The aim is to find the biaxial strain in the (110) plane for which CsMn2P2 (I4/mmm) has a mean nearest-neighbour distance of 2.522 Å, with a tolerance of 0.001 Å. Each run is a calculation with PBE in VASP. Results can be looked up for the settings -2.25, -1.5, -0.75 and 0 %, but not for any intermediate setting.

We start at 0 %, which gives 2.550 Å. We know that stretching a crystal usually moves its atoms apart. With the value too high, the next run uses −1.5 % and gives 2.531 Å. The last two runs, joined by a straight line, point to about −2.21 %. The nearest available setting is −2.25 %. It gives 2.522 Å. Since this is within the tolerance, the search is complete.